Below, the share of Ag replaced by Cu is varied for Ag4SO (P-43m) until its volume per atom lies within 0.300 Å³ of 16.636 Å³. The calculations were done in MACE 0.3.16 with MACE-MPA-0. Keep in mind that runs exist for 0, 25, 50 and 100 % only.

The search begins with a run at 25 %. The result is 20.886 Å³. This value is too high. With only one run we cannot tell in which direction to move, so we try 50 % next and get 19.371 Å³.

A straight line through the last two runs reaches the target at about 95 %. The nearest setting available is 100 %, which gives 16.520 Å³. This is within tolerance: 16.520 Å³ at 100 %. The search took three runs.

Here are all the runs from this section, in the order they were made.

```json
[
  {"share replaced (%)": 25, "volume per atom (Å³)": 20.886},
  {"share replaced (%)": 50, "volume per atom (Å³)": 19.371},
  {"share replaced (%)": 100, "volume per atom (Å³)": 16.520}
]
```